Here the task is to find which biaxial strain in the (0001) plane gives MgCl2 (R-3m) a minimum direct gap of 5.23 eV, within 0.03 eV, and PBE+D3(BJ) calculations in VASP 6.6.1 do the work. We're limited here, because the only settings available for a run are -1.2, 0, +1.2 and +2.4 %.

First we try 0 %. That gives 5.58 eV.

That is too high, and from a single run we can't tell which way to move, so the second run goes at -1.2 %. It gives 5.76 eV.

From the last two runs, a straight line suggests about +2.3 %. So +2.4 % is next, being the nearest we have, and it comes out at 5.24 eV.

That result is within the tolerance, and the search ends.